## Candidates from crystals that contain niobium with a required density

Which of 12 crystals that contain niobium has a density of 7.7 g/cm³, within 0.3 g/cm³? To find out, we calculate the density of one candidate after another with MACE-MPA-0 in MACE 0.3.16. The following table lists the candidates together with their known mean atomic mass.

```
candidate   structure  mean atomic mass (u)
YScTaNbO8          P2                    45
LaNbAlPbO6   P4_2/mmc                    56
TaNb2VC2N2         Pm                    59
TiNbO4           R-3m                    34
YNbZn2O6           Cc                    41
Ta2Nb5P7         C2/m                    75
Ta2NbC3         P-3m1                    82
Nb4MoCN4         P3m1                    54
KSrZrNbO6      P4/nmm                    41
Ta3Nb3CN5          Pm                    75
HfTa2NbN4        P3m1                    86
NbW2        CdI2 type                   154
```

Among crystals that contain niobium, a higher mean atomic mass has mostly gone together with a higher density in earlier results. The search uses this as a guide. For Ta2NbC3, the first crystal calculated, the result is 12.1 g/cm³. The result lies above the target. We therefore move to a lower mean atomic mass and calculate KSrZrNbO6 (41 u), which yields 4.8 g/cm³. Following a straight line through the last two results, the target should lie near a mean atomic mass of 57 u. The closest remaining candidate, LaNbAlPbO6 at 56 u, gives 7.4 g/cm³. The search ends with LaNbAlPbO6, whose result of 7.4 g/cm³ meets the target after three runs.